We want the biaxial strain in the (0001) plane at which the mean nearest-neighbour distance of Ta2NbN3 (P-6) reaches 2.1005 Å, within 0.0020 Å, and we find it with PET-OMat-S calculations in UPET 0.3.1. The settings we can actually compute are -1.5, -0.75, 0, +0.75 and +1.5 %, and that is the full list.

We start at +0.75 % and get 2.0975 Å.

Right now we are too low. Here the physics helps: stretching a crystal usually moves its atoms apart. That points us to +1.5 %, which gives 2.1059 Å. Between +0.75 % and +1.5 % there is no other setting, and the target of 2.1005 Å lies between their results. Neither is within the tolerance, so we report the closer one, +0.75 %, with 2.0975 Å. Linear interpolation puts the target at about +1.02 %.